Using VASP 6.6.1 with PBEsol, runs for K2LaCuCl6 (Fm-3m) at different values of pressure are made until the volume per atom comes within 0.20 Å³ of 26.43 Å³. Runs can be done at 0, 2, 4, 6 and 8 GPa only.

Run 1, at 0 GPa, comes out at 27.95 Å³. Current result is too high, and pressure lowers the volume per atom. That points to 2 GPa, which comes out at 26.50 Å³. This meets the tolerance. Search finished.